**Which of the crystals of three elements has the wanted basal-plane phonon-limited hole mobility at 300 K**

Which of these 14 crystals of three elements reaches a basal-plane phonon-limited hole mobility at 300 K of 284.0 cm²/(V s)? A miss of up to 30.0 cm²/(V s) is allowed. We compute the basal-plane phonon-limited hole mobility at 300 K of one candidate after another, using PBEsol in Quantum ESPRESSO. For the mobility, the bands were fitted to HSE06 in VASP, and the electron–phonon couplings come from a GGA in Quantum ESPRESSO.

From earlier calculations we have the effective hole mass of all candidates. The table lists them.

| candidate | hole mass (mₑ) |
|---|---|
| ZnSiN2 (P3m1) | 0.64 |
| Zr2SN2 (P-3m1) | 0.41 |
| AlBAs2 (P-4m2) | 0.22 |
| MgBeSe2 (P3m1) | 0.53 |
| YGaN2 (P-4m2) | 1.37 |
| ZnBeS2 (P3m1) | 0.55 |
| AlBP2 (R3m) | 0.34 |
| AlInP2 (P3m1) | 0.29 |
| BeHgS2 (R3m) | 0.32 |
| InAlN2 (R3m) | 0.33 |
| AlBN2 (R3m) | 0.85 |
| Ga3AsP2 (P3m1) | 0.16 |
| AlBAs2 (R3m) | 0.22 |
| B3AsN2 (I-4m2) | 0.39 |

Earlier work on crystals of three elements helps here. In those crystals, the basal-plane phonon-limited hole mobility at 300 K mostly falls as the effective hole mass rises. So we pick candidates accordingly.

We begin with ZnSiN2. It gives 37.5 cm²/(V s). The value falls short. We choose B3AsN2 next, since its effective hole mass, 0.39 mₑ, is smaller. It gives 121.2 cm²/(V s). Too low. The next candidate should have a smaller effective hole mass. We take AlBAs2 (R3m) (0.22 mₑ), which gives 856.8 cm²/(V s). The last two results, joined by a straight line, point to an effective hole mass of roughly 0.35 mₑ. Next: AlBP2 (0.34 mₑ), result 369.3 cm²/(V s). No match, then. The effective hole mass of the wanted crystal ought to lie between 0.34 mₑ and 0.39 mₑ. That follows from the results and from the rule that guided the search. Yet none of the remaining candidates has an effective hole mass in that range. The best result was for AlBP2: 369.3 cm²/(V s).